## Finding the biaxial strain in the (100) plane that gives NbCrMo2N4 (P2/m) a chosen density

Here we search for the biaxial strain in the (100) plane that brings the density of NbCrMo2N4 (P2/m) to 8.14 g/cm³, to within 0.02 g/cm³. Each trial is a calculation with MACE-MPA-0 in MACE. Only -1.5, 0, +1.5 and +3 % are available as settings for the runs, and any answer must be chosen from among them.

A first run at 0 % gives us 8.27 g/cm³. Because the current value is too high, we need to push it the other way. Here a basic physical fact helps: stretching a crystal usually lowers its density. Following it, we choose +3 % and obtain 7.98 g/cm³. A straight line through the last two runs reaches the target at about +1.3 %. The nearest setting available is +1.5 %, and it gives 8.13 g/cm³. That result is close enough to the target, 8.14 g/cm³, and the search ends after three runs.

It helps to see the runs side by side, so the table that follows collects them in the order we ran them.

| strain (%) | density (g/cm³) |
|---|---|
| 0 | 8.27 |
| 3 | 7.98 |
| 1.5 | 8.13 |